Picking a crystal by its minimum direct gap among crystals of space group I4_1/amd

Which of these 13 crystals of space group I4_1/amd has a minimum direct gap of 4.270 eV, within 0.200 eV? We calculate the minimum direct gap one candidate at a time with LDA in GPAW 26.7.0.

Earlier calculations give the formation energy of each candidate. The table below lists them.

```
candidate,formation energy (eV/atom)
ScInN2,-1.102
LuAsO4,-2.625
ZnCu2O4,-0.936
SiO2,-2.980
NaBiS2,-0.836
LuNbO4,-3.391
LuVO4,-3.312
TiO2,-3.394
ZrO2,-3.814
SiGe2,0.015
In2S3,-0.677
GeO2,-1.950
HfO2,-3.832
```

We can use what is known for crystals of space group I4_1/amd. In earlier results, those with a higher formation energy mostly had a smaller minimum direct gap, so that is how we pick.

We start with LuVO4: 2.950 eV. Too low, which points to a lower formation energy. HfO2, at −3.832 eV/atom, gives 4.579 eV. A linear estimate through the last two points suggests a formation energy near −3.733 eV/atom. ZrO2, with −3.814 eV/atom, is the nearest candidate left, and it gives 4.152 eV. This is the crystal we were after, found after three runs.